At which pressure does the volume per atom of HgSe (zinc blende) come to 29.69 Å³, within 0.05 Å³? We answer this with r2SCAN calculations in VASP. Calculations can be run at 0, 0.5, 1 and 2 GPa and at no other settings.

At 0.5 GPa, the first run gives 29.40 Å³.

The value so far is too low. Since pressure lowers the volume per atom, the next run used 0 GPa, which gave 29.69 Å³. This is within tolerance of the target, so the search ends.